Among 14 point defects in crystals that contain titanium, we look for a defect formation energy of −7.050 eV within 0.600 eV, computing each candidate with PBEsol in VASP 6.6.1.

Before the search starts, we list the outward shift of the neighbours of each candidate from earlier calculations.

```
candidate,crystal structure,defect,mean outward shift of neighbours (Å)
TiO2,P6_422,"Ti vacancy, cell of 26 atoms",0.0
TiTaAl4,Imma,"Ti-on-Ta antisite, cell of 24 atoms",0.0
TiMnO3,R3c,"Ti vacancy, cell of 39 atoms",0.2
TiNbAlC,P-6m2,"Ti vacancy, cell of 31 atoms",0.1
BaTiO3,cubic perovskite,"Ti vacancy, cell of 34 atoms",0.2
HfTiO4,I-4m2,"Ti vacancy, cell of 29 atoms",0.2
Ti2TaNbRu4,R-3m,"Ti-on-Nb antisite, cell of 32 atoms",0.0
Sc2TiAgN4,P-6m2,"Ti-on-Ag antisite, cell of 32 atoms",-0.2
HfTi2N3,P-3m1,"Hf vacancy, cell of 23 atoms",0.1
Hf2TiCN2,P3m1,"N vacancy (next to 6 Hf), cell of 23 atoms",0.0
TiNbMoSi6,P2,"Ti vacancy, cell of 35 atoms",-0.1
Ti2AlC,P6_3/mmc,"C vacancy, cell of 31 atoms",0.1
Sr2TiTaO6,P4/mmm,"Sr vacancy, cell of 29 atoms",0.1
ZrHfTiN3,I4mm,"Hf vacancy, cell of 29 atoms",0.1
```

Among point defects in crystals that contain titanium, a larger outward shift of the neighbours mostly goes with a higher defect formation energy, according to earlier results. We use this to pick the next candidate. The first candidate is the Ti vacancy in TiNbAlC, and its defect formation energy comes out as 5.162 eV. The result lies above the target. We move to a smaller outward shift of the neighbours and choose the Ti vacancy in TiNbMoSi6 (−0.1 Å), which yields 3.763 eV. To lower the result, we pick the Ti-on-Ag antisite in Sc2TiAgN4, whose outward shift of the neighbours is smaller at −0.2 Å. The calculation gives −7.080 eV. This crystal is the one the search looks for, and the search ends after three runs.